## Adjusting biaxial strain in the (11-20) plane to reach a target density in Mg5HgSe2S4 (P3m1)

For Mg5HgSe2S4 (P3m1), we look for the biaxial strain in the (11-20) plane that gives a density of 3.480 g/cm³ within 0.007 g/cm³. The density is calculated with MACE-MPA-0, using MACE. For this question, the set of allowed settings is fixed: -4.5, -3, -1.5 and 0 %.

The first setting tried is -3 %, which gives 3.437 g/cm³.
The next run uses -4.5 % and gives 3.482 g/cm³. This choice follows from two facts: the value so far is too low, and stretching a crystal usually lowers its density.
The value is close enough to the target of 3.480 g/cm³, so no further run is needed.
An interpolation between the runs places exactly 3.480 g/cm³ at about -4.43 %.